To find which of 12 crystals that contain selenium has a density of 4.0 g/cm³, within 0.2 g/cm³, we run LDA calculations in SIESTA 5.4.2 on one candidate at a time. This table lists the known mean atomic mass of each candidate.

```
candidate           mean atomic mass (u)
Ti2SeS3 (P3m1)                        45
Ga2TeSe (R3m)                         87
Al2CdSe4 (spinel)                     69
Bi3Se2S (P-3m1)                      136
Mg3Te2Se (I-4m2)                      68
TaMo3Te7Se (P3m1)                    120
BeSe (wurtzite)                       44
In2SeS (P3m1)                         85
Cd5TeSe2S2 (I-4m2)                    91
Na2Li2SeS (R3m)                       28
CdPbSe2 (P6_3mc)                     119
Pt2Se3S (P3m1)                       110
```

In earlier results for crystals that contain selenium, the density mostly rises with the mean atomic mass, so a higher mean atomic mass points to a higher density. This guides our choice. We start with Al2CdSe4. Its density comes out as 5.1 g/cm³. This lies above the target. A crystal with a lower mean atomic mass comes next, namely Ti2SeS3 (45 u), and the result is 4.1 g/cm³. This crystal meets the target within the tolerance, and the search ends after two runs.